Which of these 14 films that contain aluminium has an electron affinity of 3.497 eV, within 0.050 eV? To find out, we calculate the electron affinity candidate by candidate, with HSE06@PBE in GPAW. Before these calculations, the structures were relaxed with a different method, r2SCAN. The table below summarizes the band gap of each candidate, taken from earlier calculations.

```
candidate,crystal structure,film,band gap (eV)
Li3Al2GaO6(010),C2/m,8.5 Å,5.12
AlInSbP(11-20),P3m1,6.4 Å,1.40
Al2GaSb3(010),Imm2,19.6 Å,1.16
Al5AsP4(100),Imm2,7.8 Å,2.14
Al2InAs3(11-20),P3m1,4.1 Å,2.55
AlIn2Sb2As(010),Imm2,19.8 Å,0.83
GaAlAs2(11-20),R3m,12.2 Å,1.60
AlGaInAs3(10-10),P6_3mc,7.1 Å,1.65
Al4SbAs3(010),Cm,4.1 Å,2.51
TaAlO4(110),I4_1md,6.9 Å,5.39
AlGa5N6(10-10),P31m,9.5 Å,3.27
Li3AlGa2Se3S3(010),Cm,5.5 Å,2.60
AlGa2As3(100),Imm2,4.0 Å,2.45
AlN(110),zinc blende,7.8 Å,3.61
```

The choice is guided by what earlier results show for films that contain aluminium. Within this group, a larger band gap mostly comes with a smaller electron affinity.

We start the search with AlN(110) and obtain 2.749 eV.

We are below the target, and a crystal with a smaller band gap comes next: AlGaInAs3(10-10), at 1.65 eV. Its result is 3.618 eV.

From a linear estimate based on the last two runs, the target should lie at a band gap near 1.92 eV. The closest candidate left is Al5AsP4(100), with 2.14 eV. Its result is 3.993 eV.

For Al5AsP4(100), the value went the wrong way, contrary to the rule of thumb. The band gap evidently does not decide everything, and the search goes on. We are above the target, and a crystal with a larger band gap comes next: AlGa5N6(10-10), at 3.27 eV. Its result is 3.470 eV.

This is close enough to the target, so we have found the crystal in question.